# Crystals of three elements screened for band gap

Which of 13 crystals of three elements has a band gap of 5.910 eV, within 0.300 eV? The band gap is calculated with G0W0@r2SCAN in VASP, one candidate at a time. The crystal structures were relaxed beforehand with r2SCAN.

Already known for all candidates is the mean atomic mass, listed here:

```
candidate         structure  mean atomic mass (u)
ZrAl2Ru               F-43m                 61.56
Hf3GeO8                Pmmm                 61.34
Zr2CN4                P-3m1                 35.78
Cd2PbSe3               P3m1                111.49
LiGaO2             I4_1/amd                 27.17
LiInO2             I4_1/amd                 38.44
LiAlO2             I4_1/amd                 16.48
AlIn6Sb7                 R3                112.02
Si3GeO8                Pmmm                 23.74
AlGa2N3                Imm2                 34.74
GeSn3O8                Pmmm                 46.40
HfPbO3     cubic perovskite                 86.74
HgPbS2                P-4m2                117.98
```

We rely on a trend seen in crystals of three elements. There, the band gap is mostly smaller when the mean atomic mass is higher. The trend applies only to crystals of three elements.

The first candidate is HfPbO3. Its band gap comes out at 3.007 eV.

This is too low. The next candidate should have a lower mean atomic mass. GeSn3O8, at 46.40 u, gives 2.890 eV.

With GeSn3O8, the value went the wrong way. The mean atomic mass alone does not decide the outcome. We go on. Since the result is too low, the next choice is Si3GeO8, with a lower mean atomic mass of 23.74 u. The calculation gives 7.196 eV.

A linear estimate from the last two results points to a mean atomic mass of about 30.51 u. The closest candidate left is LiGaO2, with 27.17 u. Its result is 5.822 eV.

The search ends with LiGaO2, at 5.822 eV, after four runs.